For 16 crystals of space group P4/mmm that contain nitrogen, the elastic constant C33 is computed candidate by candidate with PBE in VASP until one reaches 122.5 GPa within 20.0 GPa.

From earlier calculations, the candidates have the following formation energies:

```
candidate  formation energy (eV/atom)
YGaN2                         −0.6411
HfCrN2                        −1.1118
ZrHfCN                        −1.4053
Li2PbPN                        0.0002
ZrCrN2                        −1.0440
HfVN2                         −1.3207
Mg6Zn2BN                      −0.0288
Mn6Ga2CN                      −0.2416
ZrHfN2                        −1.7560
LuInN2                        −0.7706
YSc2GaN4                      −1.3002
ScInN2                        −0.7333
YScN2                         −1.7446
ScAlN2                        −1.3855
GaInN2                         0.2671
TiCrN2                        −1.0938
```

For crystals of space group P4/mmm that contain nitrogen, a lower elastic constant C33 is mostly found together with a higher formation energy, according to earlier results. Candidates are chosen accordingly. Starting with ScAlN2, the elastic constant C33 is 368.7 GPa. Since the result is too high, the next candidate has a higher formation energy. Mn6Ga2CN, with −0.2416 eV/atom, gives 444.5 GPa. The result for Mn6Ga2CN moved away from the target, contrary to the rule of thumb, indicating that formation energy is not the only factor. The next candidate, Li2PbPN, has a higher formation energy of 0.0002 eV/atom, chosen because the last result was too high. Its result is 131.7 GPa. Li2PbPN meets the target with 131.7 GPa (target 122.5 GPa), after three runs.